### Tuning the volume per atom of PtGe (Pnma) through the biaxial strain in the (001) plane

To find the biaxial strain in the (001) plane at which PtGe (Pnma) attains a volume per atom of 15.676 Å³, within 0.020 Å³, we performed a series of PBEsol calculations with VASP 6.6.1. Since runs are possible only at -3.6, -2.4, -1.2 and 0 %, the answer is restricted to these values.

The first calculation, at -2.4 %, gives 15.842 Å³.

It is known that stretching a crystal usually gives it more volume. As the current result was too high, this pointed to -3.6 % as the next setting, and the run there gave 15.682 Å³. The result is thus within the tolerance, and the search concluded after two runs in total.